## Selecting crystals of space group R-3m by their Young's modulus: a worked example

The question is which of 10 crystals of space group R-3m reaches a Young's modulus of 101.1 GPa, to within 9.0 GPa. Each candidate is calculated separately with PET-OMat-S, using UPET 0.3.1.

The following table gives the mean nearest-neighbour distance of the candidates, taken from earlier calculations.

```
candidate,mean nearest-neighbour distance (Å)
Be2GaCo4Ge,2.3635
Sc4InN5,2.2680
Al2Cu2Ag,2.6087
GdYAs2,2.9300
YSc4N5,2.2897
Sc4GaN5,2.2300
FeCoNi2,2.4901
Rh4SnAs,2.4835
Co3PtSnS2,2.2905
Ta2Nb2WB5,2.2848
```

Among crystals of space group R-3m, a larger mean nearest-neighbour distance mostly goes with a lower Young's modulus, as earlier results show. We use this to choose among the candidates. First, Be2GaCo4Ge is calculated. The result is a Young's modulus of 254.6 GPa. Too high. Following the rule of thumb, we pick Al2Cu2Ag, with a larger mean nearest-neighbour distance of 2.6087 Å. The result is 101.5 GPa. This matches the target of 101.1 GPa within the tolerance, so this crystal is the one we are looking for.